We want the lattice parameter a of NbMoS4 (P-6m2) to be 3.280 Å, within 0.002 Å, and vary the share of S replaced by Sb to get there. The calculations use rVV10 in the unnamed plane-wave code. The available settings are 0, 2.78, 6.25 and 25 %. Runs at other values are not possible.

Run 1 is at 0 %. It gives 3.295 Å. First run: extreme setting, value too high. Only the settings on one side remain, so 6.25 % comes next. Result: 3.268 Å. Drawing a straight line through the last two points puts the target near 3.5 %. We run at 2.78 %, the closest setting, and get 3.280 Å. Since this lies within the tolerance, the setting is accepted and the search ends.